**Screening crystals that contain indium for a wanted value of the minimum direct gap**

Out of 13 crystals that contain indium we seek one whose minimum direct gap is 1.14 eV to within 0.06 eV, computing the minimum direct gap for one candidate at a time with LDA in GPAW 26.7.0. Before these calculations, the crystal structures had been relaxed with PBEsol. For every candidate, the mean atomic mass is known in advance:

```
candidate,structure,mean atomic mass (u)
ScInN2,R3m,46.9
Sc2InN3,P-3m1,41.1
InAlN2,P3m1,42.5
Al2GaIn2Sb5,C2,96.2
YInSeS,R3m,78.7
AlGaInAs3,Cm,72.7
In4GeO8,C2/m,50.8
ScAl3In2N6,P3m1,36.6
InHO2,Pmn2_1,37.0
ScAlGaInO6,Cm,35.2
In2O3,C2/c,55.5
MgIn2O4,Imma,45.4
Al2GaInN4,Pm,36.8
```

In earlier results for crystals that contain indium, those with a higher mean atomic mass mostly had a smaller minimum direct gap. This trend is used to decide which candidate to try next.

The first candidate is Al2GaIn2Sb5, with a minimum direct gap of 0.34 eV. Because the last result falls short of the target, AlGaInAs3 is taken next for its lower mean atomic mass of 72.7 u. Its result is 0.40 eV. Since the value is too low, the next crystal should have a lower mean atomic mass. The choice is MgIn2O4, at 45.4 u, and it yields 1.35 eV. A linear estimate from the last two results places the target near a mean atomic mass of 51.4 u. The closest remaining candidate is In4GeO8, with 50.8 u, which yields 1.26 eV. From the last two points, a straight line suggests a mean atomic mass of about 58.0 u. Among those left, In2O3 is closest at 55.5 u. Its result is 1.21 eV. The search is concluded at this step. Given the rule that guided it and the values obtained, the mean atomic mass sought lies between 55.5 u and 72.7 u. Among the candidates that have not been tried, there is none in this range. For comparison, the closest result was that of In2O3, at 1.21 eV, after five runs in total.